**Screening sheets that contain tin by ionisation energy**

Sought is a crystal among 9 sheets that contain tin whose ionisation energy lies within 0.1 eV of 5.8 eV. Calculations use rev-vdW-DF2 in Quantum ESPRESSO 7.5, one candidate after another.

Known mean nearest-neighbour distances of the candidates, from earlier calculations, are listed below.

```
candidate           form  mean nearest-neighbour distance (Å)
BaSnF4          2 layers                               2.3416
Sn2SeS      single layer                               2.6850
GeSnSe2         2 layers                               2.6295
BaSn2PbF8   single layer                               2.2325
ZrSnS4      single layer                               2.5662
PtSnS4      single layer                               2.4351
SnSb2Te4        2 layers                               3.0779
ZrSn2S6     single layer                               2.5785
GeSnBi4Te8      2 layers                               3.0602
```

Since earlier results for sheets that contain tin mostly pair a larger mean nearest-neighbour distance with a lower ionisation energy, this trend directs the search. Candidate one, GeSnBi4Te8, has an ionisation energy of 5.1 eV. The result lies below the target, so Sn2SeS, whose mean nearest-neighbour distance is smaller at 2.6850 Å, is tried. It gives 4.6 eV. Against the rule of thumb, Sn2SeS moved the value away from the target. The mean nearest-neighbour distance alone does not decide, and the search goes on. Since the value is too low, the search moves to a smaller mean nearest-neighbour distance. The choice is BaSnF4 (2.3416 Å), which gives 5.8 eV. Match found. The search is complete after three runs.